**Screening crystals of space group P-31c that contain fluorine by lattice parameter a**

Which of 8 crystals of space group P-31c that contain fluorine has a lattice parameter a of 5.77 Å, to within 0.02 Å? The lattice parameter a is calculated for one candidate at a time, with PBE+U in VASP.

The table below lists the mean atomic mass of each candidate, which is already known.

| candidate | mean atomic mass (u) |
|---|---|
| SrVCuF6 | 35 |
| LiFePtF6 | 41 |
| CrCdCuF6 | 38 |
| LiZnFeF6 | 27 |
| CaFeAgF6 | 35 |
| VCdAuF6 | 53 |
| NaCdNiF6 | 34 |
| LiCrCoF6 | 26 |

Earlier results for crystals of space group P-31c that contain fluorine show that those with a higher mean atomic mass mostly have a larger lattice parameter a, and we use this to guide the choice. For CrCdCuF6, the first candidate, the calculated lattice parameter a is 5.45 Å. The value lies below the target, and the next choice is therefore VCdAuF6, with a higher mean atomic mass of 53 u. Its result is 5.77 Å. This is the crystal we were looking for, so the search stops here.